Our goal is an effective electron mass of 0.47 mₑ, within 0.01 mₑ, among 11 crystals that contain fluorine. We compute the effective electron mass of one candidate after another with PBE+D3(BJ) in CP2K. PBEsol supplies the relaxed structures on which these calculations rest. The next table collects the band gap for each candidate, as found in earlier calculations.

| candidate | structure | band gap (eV) |
|---|---|---|
| CsKH2F4 | I422 | 6.6 |
| Al3GaF12 | Im-3m | 6.1 |
| AlGa3F12 | Im-3m | 4.5 |
| AlF3 | ReO3 type | 7.5 |
| Na3AgF4 | Pm-3m | 1.1 |
| SrCa2F6 | I4/mmm | 7.1 |
| NaLiB2F8 | Amm2 | 8.2 |
| MgZnF4 | I4_1md | 4.7 |
| Mg3ZnF8 | Immm | 5.5 |
| MgZn3F8 | Immm | 4.1 |
| Mg3CdH2F6 | C2/m | 5.1 |

Earlier results on crystals that contain fluorine point to a trend: where the band gap is larger, the effective electron mass is mostly larger. This trend guides the choice. First we calculate Mg3ZnF8, which gives an effective electron mass of 0.52 mₑ. Too high. A smaller band gap should help, so we try MgZnF4 (4.7 eV) and get 0.49 mₑ. A linear estimate from the last two results points to a band gap of about 4.2 eV. We take MgZn3F8, at 4.1 eV the closest remaining candidate, and obtain 0.46 mₑ. This is the crystal we are looking for, so the search stops here.